Which of 11 crystals that contain germanium has a minimum direct gap of 3.415 eV, within 0.080 eV? The minimum direct gap is calculated with AM05 in VASP 6.6.1, one candidate at a time. The structures were not relaxed with the same method: that step was done earlier with PBE. The table below lists the candidates with their mean atomic mass, which is already known.

| candidate | mean atomic mass (u) |
|---|---|
| HfTiGe2O8 (Cm) | 41.63 |
| SiGe (P3m1) | 50.36 |
| GeTe (R3m) | 100.11 |
| Si3GeO8 (Immm) | 23.74 |
| In2SiGeO7 (Cm) | 40.21 |
| MgGeO3 (C2/m) | 28.99 |
| Ge2SnTe2S (Cm) | 91.87 |
| SiGe2SnO8 (Immm) | 35.00 |
| Si6GeC5 (P31m) | 25.10 |
| Zr2HfGeO8 (Pmm2) | 46.80 |
| Ge4Se5S3 (C2) | 65.13 |

Since earlier results for crystals that contain germanium show the minimum direct gap mostly falling as the mean atomic mass rises, we choose candidates with this in mind.

1. Our first choice is In2SiGeO7, which gives 2.261 eV.
2. The result is below the target. The next candidate should have a lower mean atomic mass, so we take Si3GeO8 (23.74 u) and obtain 3.407 eV.

That matches the target of 3.415 eV, and the search is complete.